We want a crystal with a longitudinal speed of sound of 3.080 km/s, to within 0.200 km/s, from a list of 15 crystals of three elements. The calculations, with PET-OMat-S in UPET 0.3.1, go one candidate at a time.

The mean atomic mass of every candidate is already known and is listed in the table below.

| candidate | mean atomic mass (u) |
|---|---|
| Al3NiRu (I4mm) | 48.14 |
| W3Mo5N8 (C2/m) | 71.46 |
| ZrGeO4 (Pmn2_1) | 37.98 |
| Ti4PdSi (P-6m2) | 54.33 |
| ZrHfC (Pmn2_1) | 93.91 |
| Ti3MoN4 (Cmmm) | 36.95 |
| Au3PdSn4 (P2/m) | 146.52 |
| AlIn2As3 (P-3m1) | 80.23 |
| Fe3SnC (Pm-3m) | 59.65 |
| Hf2Ti5N7 (C2/m) | 49.60 |
| Cd5PbS6 (Cm) | 80.13 |
| In2NiPd (C2/m) | 98.69 |
| LiYTe2 (R3m) | 87.76 |
| MnFeCo (Cmme) | 56.57 |
| Mn6GaSn (P-6m2) | 64.76 |

For crystals of three elements, earlier results suggest a useful rule: where the mean atomic mass is higher, the longitudinal speed of sound is mostly lower. This helps decide which candidate to try.

First in line is Mn6GaSn, with a result of 4.220 km/s.

This is too high, so the next candidate should have a higher mean atomic mass: AlIn2As3, with 80.23 u. It gives 3.869 km/s.

The result is above the target. Turning to a crystal with a higher mean atomic mass, we pick ZrHfC (93.91 u) and get 5.577 km/s.

The rule of thumb does not hold for ZrHfC, whose result moved away from the target. Other things besides the mean atomic mass matter, so the search continues. To bring the value down toward the target, we take Au3PdSn4, with a higher mean atomic mass of 146.52 u. Its result is 2.950 km/s.

This is close enough to the target of 3.080 km/s, so this crystal is the one the search was looking for, found after four runs.